We look for the biaxial strain in the (0001) plane that gives BiSb7Te12 (R3m) a volume per atom of 32.0 Å³, within 0.1 Å³. Each run is a PBE+D3(BJ) calculation in VASP 6.6.1. Pick the setting from this list: -1, 0, +1 and +2 %. Other values cannot be run.

First we calculate at 0 %. This gives 31.7 Å³. With +1 % we get 32.0 Å³. We chose this setting because the last value was too low and stretching a crystal usually gives it more volume. The result is within the tolerance. The search is done.